The task is set for Cs2AlGaS4 (C2). At which biaxial strain in the (001) plane does its in-plane stress come to 0.3 GPa, within 0.1 GPa? Calculations with r2SCAN in GPAW are used to answer this. Available settings: -2.4, -1.2, +1.2 and +2.4 %. No other settings can be run.

The first run is made at -1.2 %. It gives -0.4 GPa.
The present value is too low. The side to search is set by a known relation: more stretching needs more tensile stress. Accordingly +2.4 % is used. It yields 0.6 GPa.
The last two runs are joined by a straight line. It meets the target at about +1.3 %. At +1.2 %, the nearest setting, 0.3 GPa is found.
The target of 0.3 GPa is therefore reached within the tolerance. The search stops here.